Objective: identify which of 12 crystals that contain tungsten has a density of states near the Fermi level of 0.332 states/eV per atom, within 0.030 states/eV per atom. The density of states near the Fermi level is calculated with RPBE in VASP, one candidate at a time. Structural relaxation was done separately, with PBEsol, prior to these calculations.

Each candidate's mean atomic mass is available in advance, as listed:

| candidate | mean atomic mass (u) |
|---|---|
| WMo2 (C2/m) | 125.25 |
| WGeO5 (Amm2) | 48.07 |
| WMoN2 (Pmm2) | 76.95 |
| Ta2WC3 (Immm) | 96.96 |
| WMo7 (P2/m) | 106.94 |
| TaW (R-3m) | 182.39 |
| TaAl6W (P-6m2) | 65.84 |
| TaCo6W (P-6m2) | 89.80 |
| Ta2NbW3 (Cmm2) | 167.72 |
| TiWO5 (Pm) | 44.53 |
| WMoSe6 (Amm2) | 94.20 |
| Ta2ReW3 (Cmm2) | 183.27 |

Earlier results for crystals that contain tungsten show that a higher mean atomic mass mostly goes with a higher density of states near the Fermi level. This guides the choice among crystals that contain tungsten. First run: TaCo6W, giving 0.964 states/eV per atom. To bring the value down, a crystal with a lower mean atomic mass is taken: WGeO5, at 48.07 u. Its result is 0.123 states/eV per atom. From a straight line through the two latest results, the target corresponds to a mean atomic mass of about 58.44 u. The next candidate is TaAl6W, at 65.84 u, with a result of 0.623 states/eV per atom. After three runs, the search ends with no crystal found. On the evidence and the guiding rule, the required mean atomic mass lies between 48.07 u and 65.84 u, and no remaining candidate has a mean atomic mass in that range. The nearest value obtained was that of WGeO5, 0.123 states/eV per atom.